The question is what strain along [0001] under uniaxial stress brings the band gap of Si3N4 (P6_3/m) to 3.6 eV, give or take 0.1 eV. It is settled by LDA calculations in SIESTA. Calculations are limited to -1, 0, +1 and +2 %.

The search begins at 0 %, which gives 4.1 eV. Too high. The direction is not yet known, so a second run is made at -1 %. It gives 4.3 eV.

A straight line through the two latest points meets the target at roughly +2.5 %. Next is +2 %, the nearest available, giving 3.6 eV. This lies close enough to the target of 3.6 eV, and the search stops after three runs.